Using PBE0@PBE in GPAW, we calculate the ionisation energy of 9 sheets that contain lead, one at a time, until we find one at 5.13 eV within 0.09 eV. The atomic positions and cell shapes were relaxed in advance, using rev-vdW-DF2.

Earlier calculations give us a starting point: the band gap of each candidate, shown in the table below.

| candidate | form | band gap (eV) |
|---|---|---|
| SnPbBr4 | 2 layers | 3.7 |
| PbSe | 4 layers | 2.0 |
| MgPbO2 | 2 layers | 3.3 |
| Pb2TeSe | single layer | 1.8 |
| PbHClO | single layer | 5.1 |
| PbBr2 | 2 layers | 4.2 |
| SnPbO2 | 4 layers | 2.1 |
| PbSeO3 | 2 layers | 5.1 |
| PbO | single layer | 4.3 |

When choosing among sheets that contain lead, it helps that a larger band gap has mostly gone with a higher ionisation energy in earlier results for such crystals. We let this guide the search. The first candidate is PbHClO, and its ionisation energy comes out at 7.02 eV. The value lies above the target, so we turn to MgPbO2, whose band gap of 3.3 eV is smaller. It comes out at 5.20 eV. With that, this crystal meets the target of 5.13 eV, and no further candidates need checking.